### Crystals that contain cadmium with a target volume per atom: a computational search

Among 9 crystals that contain cadmium, we seek one with a volume per atom of 18.70 Å³ within 0.80 Å³. The volume per atom is calculated for one candidate at a time with MACE-MPA-0 in MACE.

The following table gives the known mean atomic mass for all candidates.

| candidate | structure | mean atomic mass (u) |
|---|---|---|
| CdTe | NiAs type | 120.0 |
| MgZn6CdO8 | Cm | 41.1 |
| TmCd | CsCl type | 140.7 |
| Mg3CdO4 | R-3m | 31.2 |
| CaCd2C3N6 | C2/m | 32.1 |
| Ti12TlCd2Sn | P-6m2 | 70.1 |
| Sr2MgCd3Bi2Sb2 | Cm | 119.8 |
| Cd5PbSe6 | P3m1 | 103.6 |
| Be4CdTeS4 | R3m | 40.4 |

Within crystals that contain cadmium, a higher mean atomic mass has mostly been found together with a larger volume per atom in previous results, and this observation informs which candidate is examined next.

Calculation of the volume per atom of MgZn6CdO8, the first candidate, gives 12.88 Å³.

The value lies below the target. The next candidate, Ti12TlCd2Sn, has a higher mean atomic mass of 70.1 u and gives 17.99 Å³.

With this result, the desired crystal has been found after two runs in total.